We sought the strain along [001] under uniaxial stress at which the transverse strain of ReWMo2S8 (Pmm2) reaches 0.25 %, within 0.03 %, using PBE+D3(BJ) calculations in VASP 6.6.1. Runs are available at -1.5, -0.75, +0.75 and +1.5 % and at no other settings.

The first run, at +1.5 %, gives -0.23 %. The value obtained so far is too low. Since a crystal that is stretched in one direction usually shrinks across it, the next run was made at -0.75 %, which gives 0.14 %. A linear estimate based on the last two points places the target near -1.42 %. We therefore ran at -1.5 %, the closest setting available, and obtained 0.27 %. With the target of 0.25 % now matched within the tolerance, the search ends after three runs.